At which strain along [11-20] under uniaxial stress does Sc2O3 (R3m) attain a uniaxial stress of 2.40 GPa, within a tolerance of 0.20 GPa? Calculations with rigid-ion Morse in LAMMPS are used to answer this. Calculations are available only at the following settings: -2.4, -1.2, +1.2 and +2.4 %.

An initial calculation at -1.2 % yields -1.19 GPa. At this stage the result is too low. It is known that more stretching needs more tensile stress. The search therefore moves to +2.4 %, where the calculated value is 2.43 GPa. This result is within the tolerance, and the search ends after two runs.